Question: which biaxial strain in the (010) plane brings the mean nearest-neighbour distance of Ti2W3 (Fmmm) to 2.7407 Å, within 0.0020 Å? We use EAM calculations in LAMMPS 22 Jul 2025 to find out. You can run the calculation at -2.25, -1.5, -0.75 and 0 %, but at no other setting.

We start at 0 %. The result is 2.7451 Å. The current value is too high. Because stretching a crystal usually moves its atoms apart, the next setting is -1.5 %. This run gives 2.7296 Å. A straight line through the last two points crosses the target near -0.43 %. The closest setting we can run is -0.75 %. It gives 2.7407 Å. That meets the target of 2.7407 Å. No more runs are needed.